Question: which of these 12 sheets that contain selenium reaches a minimum direct gap of 0.54 eV, within 0.05 eV? We answer it with PBE+D3(BJ) in VASP, one candidate per run.

The table below shows the mean nearest-neighbour distance for each candidate. These values come from earlier calculations.

```
candidate                              form  mean nearest-neighbour distance (Å)
Sb2As2Te3Se3                   single layer                                 2.63
HgSnSe2                            4 layers                                 2.65
Ga2SeS            parallel, S over a hollow                                 2.41
W3Se2S4                        single layer                                 2.44
SbAsTeSe2           turned 180°, Se over As                                 2.77
Bi2TeSe2               parallel, Se over Se                                 2.94
Sb2TeSe2               parallel, Se over Se                                 2.91
W2MoSe2S4                      single layer                                 2.43
In2SeS        turned 180°, Se over a hollow                                 2.60
Sc2CdSe4      parallel, Se over a deeper Se                                 2.55
BiSbSe3       parallel, Se over a deeper Se                                 2.86
NaSbTeSe                           2 layers                                 2.77
```

Among sheets that contain selenium, the minimum direct gap is mostly smaller where the mean nearest-neighbour distance is larger. This is known from earlier results. We choose candidates with it in mind. We start with BiSbSe3. Its minimum direct gap comes out as 0.42 eV. The value is below the target. So the next crystal should have a smaller mean nearest-neighbour distance. SbAsTeSe2 has 2.77 Å, and it gives 0.55 eV. This matches the target of 0.54 eV. The search ends here.